Out of 15 niobium vacancies, which one comes to a defect formation energy of 1.800 eV, within 0.200 eV? We check the candidates one after another with rev-vdW-DF2 in VASP. Earlier calculations already give the outward shift of the neighbours of each candidate, as listed below.

```
candidate    crystal structure                                       defect  mean outward shift of neighbours (Å)
NbMoSe3S                  P3m1                 Nb vacancy, cell of 23 atoms                                 0.008
NbWSe4                   P-6m2                 Nb vacancy, cell of 23 atoms                                 0.019
NbS2                  P6_3/mmc                 Nb vacancy, cell of 23 atoms                                 0.035
NbWS4                    P-6m2                 Nb vacancy, cell of 23 atoms                                 0.037
Nb2WMoS8                  Pmm2   Nb vacancy (site 2 of 2), cell of 23 atoms                                 0.023
Nb2WMoSe8                 Pmm2   Nb vacancy (site 1 of 2), cell of 23 atoms                                 0.036
NbMoTe2Se2               P-6m2                 Nb vacancy, cell of 23 atoms                                 0.055
NbSe2                 P6_3/mmc                 Nb vacancy, cell of 23 atoms                                 0.006
Nb2W2Te3Se5               P3m1  Nb vacancy (next to 6 Se), cell of 35 atoms                                -0.016
NbWTe4                   P-6m2                 Nb vacancy, cell of 23 atoms                                 0.004
NbMoTe4                  P-6m2                 Nb vacancy, cell of 23 atoms                                 0.004
NbWTeSe3                  P3m1                 Nb vacancy, cell of 23 atoms                                 0.041
NbWSeS3                   P3m1                 Nb vacancy, cell of 23 atoms                                 0.050
NbWTe2S2                 P-6m2                 Nb vacancy, cell of 23 atoms                                -0.037
NbFeSe4                  P-6m2                 Nb vacancy, cell of 23 atoms                                 0.013
```

For niobium vacancies, earlier results show that outward shift of the neighbours and defect formation energy tend to rise together: a larger outward shift of the neighbours mostly means a higher defect formation energy. We use this to pick the next candidate.

Our first calculation, for the Nb vacancy in Nb2W2Te3Se5, gives 4.635 eV. The value lies above the target. A crystal with a smaller outward shift of the neighbours should help, so the Nb vacancy in NbWTe2S2 (-0.037 Å) is next, giving 1.702 eV. This is the crystal we were looking for.